**Screening crystals of three elements by mean nearest-neighbour distance**

Which of 15 crystals of three elements has a mean nearest-neighbour distance of 1.99 Å, within 0.04 Å? We calculate the mean nearest-neighbour distance one candidate at a time with PBE in VASP.

We start from the known mean atomic mass of all candidates:

```
candidate   structure  mean atomic mass (u)
Zn4Te3Se          R3m                 90.41
Y2CdS4          I-42d                 59.78
LiCuCl2          R-3m                 35.35
LaPtSb          P-6m2                151.92
TiTaRu2         P-6m2                107.74
PtW3Si5          Imm2                 98.56
CsCu2Br3         Cmcm                 83.29
CdSnO3           C2/m                 55.82
MnZnF4         I4_1/a                 32.72
Rb2SnBr6        Fm-3m                 85.45
Li7InO4          C2/m                 18.95
SiSeS      I2_12_12_1                 46.37
KLuS2            R-3m                 69.55
GeSiO3           Amm2                 29.74
La2ZnAu        P4/mmm                135.04
```

Earlier results for crystals of three elements show that those with a higher mean atomic mass mostly have a larger mean nearest-neighbour distance. We use this to guide the choice. Rb2SnBr6 comes first. Its mean nearest-neighbour distance is 2.93 Å. That is too high, so we take a crystal with a lower mean atomic mass: Li7InO4, with 18.95 u. It gives 1.87 Å. Fitting a straight line to the last two results places the target at a mean atomic mass of about 26.48 u. GeSiO3, at 29.74 u, is the closest of those left, and its result is 1.77 Å. This result for GeSiO3 departs from the target despite its mean atomic mass, so the rule of thumb has limits. The search goes on. Since the value is too low, we choose SiSeS, with a higher mean atomic mass of 46.37 u, and obtain 2.21 Å. A linear estimate from the last two results suggests a mean atomic mass of roughly 38.05 u. The closest remaining candidate is LiCuCl2 (35.35 u), which yields 2.57 Å. With LiCuCl2, the value moves the wrong way, which shows that the mean atomic mass is not the only factor. We keep searching. We need a lower mean atomic mass and take MnZnF4, with 32.72 u. It returns 2.00 Å. With this the target 1.99 Å is reached, and this crystal is our answer. The search uses six runs.